We search 16 crystals of space group R-3m for a density of 1.50 g/cm³, allowing a tolerance of 0.20 g/cm³. Each candidate is treated individually with GPAW at the r2SCAN level. The following table gives the known mean atomic mass for all candidates.

```
candidate   mean atomic mass (u)
NbMoSi2                    61.26
MgGeP2                     39.72
RbICl2                     70.82
Ti3Cd2O8                   38.19
TiAl3Co3Mo                 50.20
MgGeN2                     31.24
Mo2N                       68.64
Ba3Nb2O8                   55.83
LuTlSe2                   134.32
AuPt                      196.03
GaHgSe2                   107.06
Li3Al2                     14.96
GeC                        42.32
Hf3SnS8                    75.89
BiSb3                     143.56
MgGeAs2                    61.69
```

For crystals of space group R-3m, prior data suggest that the mean atomic mass and the density rise together: a higher mean atomic mass mostly coincides with a higher density. This relation is used to guide the search.

The search starts with GaHgSe2, which gives 8.13 g/cm³.

The value lies above the target. The next candidate, MgGeN2, has a lower mean atomic mass of 31.24 u and gives 5.51 g/cm³.

With the result too high, Li3Al2 is selected for its lower mean atomic mass (14.96 u). Its calculated value is 1.52 g/cm³.

Its result meets the target of 1.50 g/cm³, so this is the crystal that was looked for.